# The pressure that gives BaO (rock salt) a chosen density

The task is to find a pressure for BaO (rock salt). At that pressure, the density should be 6.80 g/cm³, within 0.08 g/cm³. Calculations with PBEsol in the unnamed plane-wave code answer this. The settings at which a calculation may be performed are restricted to -1, 0, 0.9, 4.5, 9, 15, 22.5 and 30 GPa.

The first result is 6.16 g/cm³. It comes from the run at 0 GPa. So far the result was too low. It is known that pressure raises the density. That pointed to 0.9 GPa as the next setting. The run gave 6.23 g/cm³. A linear estimate puts the target near 8.23 GPa. The nearest setting available is 9 GPa. There the result is 6.76 g/cm³. This is within the tolerance. The search ends here.

The next table gathers the runs. Each row is one run, in the order it was made.

| pressure (GPa) | density (g/cm³) |
|---|---|
| 0 | 6.16 |
| 0.9 | 6.23 |
| 9 | 6.76 |